### Selecting one of the crystals of space group I-42d by its band gap

The question is which of the 12 crystals of space group I-42d reaches a band gap of 5.756 eV within 0.200 eV. Each candidate gets its own calculation with LDA in Quantum ESPRESSO.

The candidates and their mean nearest-neighbour distances from earlier calculations are listed in the table.

| candidate | mean nearest-neighbour distance (Å) |
|---|---|
| Al2AsP | 2.377 |
| AlAgO2 | 1.896 |
| CuBSe2 | 2.132 |
| AgBS2 | 2.063 |
| AlAuSe2 | 2.434 |
| LiBS2 | 2.029 |
| GeO2 | 1.742 |
| LiGaTe2 | 2.618 |
| CuPN2 | 1.744 |
| SiO2 | 1.609 |
| MgGeP2 | 2.363 |
| CO2 | 1.384 |

The candidates are crystals of space group I-42d. In earlier results for such crystals, a larger mean nearest-neighbour distance mostly went with a smaller band gap. This rule guides the search.

CO2 goes first and gives 7.562 eV.

The result is above the target, so a crystal with a larger mean nearest-neighbour distance comes next. This is GeO2, with 1.742 Å. Its result is 3.823 eV.

Joining the last two results with a straight line gives a target mean nearest-neighbour distance of about 1.557 Å. Next is SiO2, the closest left at 1.609 Å. It gives 5.794 eV.

This crystal meets the target of 5.756 eV. The search stops here.